Using PBE in CP2K 2026.2, the effective electron mass is calculated candidate by candidate until one of the 15 crystals that contain phosphorus comes within 0.04 mₑ of 0.31 mₑ.

From earlier calculations, the candidates have the following values of the band gap.

```
candidate       structure  band gap (eV)
AlGa2AsP2           I-4m2            1.2
AlGaB2P4            P-42m            0.8
KPH2               P2_1/m            2.1
Al7As3P4              R3m            1.5
Al2In3As4P             Cm            0.5
Zr7P4O8               P-1            0.6
AlGa2P2N             Imm2            0.4
Al2Ga2Sb3P          P-4m2            0.4
AlB3P2N2              R3m            0.9
Ga4InP5               R3m            0.9
Ba2Al4AsP3           P2_1            1.0
Al3In3Sb2As2P2         Cm            0.3
TaBiP4O10              Pc            1.4
Al2Ga4As3P3            P1            1.1
Si2AsP3O14             P1            3.3
```

The choice of candidates follows a pattern seen in earlier results for crystals that contain phosphorus: a larger band gap mostly comes with a larger effective electron mass.

For Al3In3Sb2As2P2, the first candidate, the result is 0.06 mₑ. Since the value is below the target, a candidate with a larger band gap is chosen: AlGaB2P4, at 0.8 eV. Its result is 0.33 mₑ. That makes it the crystal sought, and the search stops after two runs.